## Finding the share of Al replaced by Ga that gives Al2Te5 (C2/m) a chosen band gap

Using r2SCAN+D3(BJ) in the unnamed plane-wave code, we vary the share of Al replaced by Ga for Al2Te5 (C2/m) until its band gap comes to 0.533 eV, within 0.030 eV. Runs are possible only at the following settings: 0, 25, 50, 75 and 100 %.

The search begins with a run at 25 %, which gives 0.938 eV. This is too high, and one run does not tell us which way to go. A second run at 0 % gives 1.192 eV. From the last two runs, a linear estimate places the target at about 65 %. At 75 %, the nearest available setting, we obtain 0.651 eV. A linear estimate from the last two runs puts the target near 91 %. We run at 100 %, the closest setting available, and get 0.545 eV. This result is close enough to 0.533 eV, so we stop here.